# ScSb (rock salt): setting the in-plane stress by means of the biaxial strain in the (110) plane

The question is at which biaxial strain in the (110) plane the in-plane stress of ScSb (rock salt) reaches 0.593 GPa, within 0.100 GPa. Calculations with PBE in GPAW provide the answer. Only the settings -1, -0.5, +0.5 and +1 % can be examined, as the runs are restricted to these values.

The first calculation, at +1 %, gives 1.176 GPa. It is known that more stretching needs more tensile stress. As the result so far was too high, the search continued with −0.5 %, yielding −0.624 GPa. A linear estimate based on the two most recent runs places the target near +0.51 %, so the next calculation is made at +0.5 %, the closest available setting. It yields 0.602 GPa. This lies within the tolerance, and the search ended there.